The question is at which strain along [11-20] under uniaxial stress the density of Si3GeSnC3 (P3m1) reaches 4.538 g/cm³, within 0.004 g/cm³. I answer it with GFN1-xTB calculations in tblite. My calculations are restricted to the settings -1.6, -0.8, 0, +0.8 and +1.6 %, so I cannot evaluate any value in between.

Run 1 is at 0 %. It gives 4.516 g/cm³. The result so far is too low. Since stretching a crystal usually lowers its density, I move to -0.8 %, which gives 4.537 g/cm³. That meets the target of 4.538 g/cm³ within the tolerance, and the search ends after two runs.